Screening crystals of space group Amm2 for a prescribed density

Calculations with PBEsol in VASP are used to search 10 crystals of space group Amm2 for one with a density of 4.7 g/cm³, within 0.2 g/cm³. Only one candidate is calculated at a time. For all candidates, the mean atomic mass is known in advance. The values are as follows.

```json
[
  {"candidate": "Ta3W2N5", "mean atomic mass (u)": 98.06},
  {"candidate": "TiNiSi4", "mean atomic mass (u)": 36.48},
  {"candidate": "Al2InBSb3P", "mean atomic mass (u)": 71.98},
  {"candidate": "K2NaLiTa4O12", "mean atomic mass (u)": 51.20},
  {"candidate": "TiNbAl3NiRu4", "mean atomic mass (u)": 68.47},
  {"candidate": "ZrSn2Pb3O9", "mean atomic mass (u)": 72.95},
  {"candidate": "GaIn2W2C", "mean atomic mass (u)": 113.18},
  {"candidate": "Cd4TeSeS2", "mean atomic mass (u)": 90.04},
  {"candidate": "Fe7Ni2W", "mean atomic mass (u)": 69.21},
  {"candidate": "NaLaHf2O6", "mean atomic mass (u)": 61.49}
]
```

Earlier results for crystals of space group Amm2 show that those with a higher mean atomic mass mostly have a higher density. This is used to guide the choice of the next candidate. A first calculation is made for K2NaLiTa4O12, giving 6.8 g/cm³. Since the result exceeds the target, the next candidate should have a lower mean atomic mass. TiNiSi4 is chosen (36.48 u), and 4.6 g/cm³ is obtained. The search is concluded here, as this crystal gives the required value.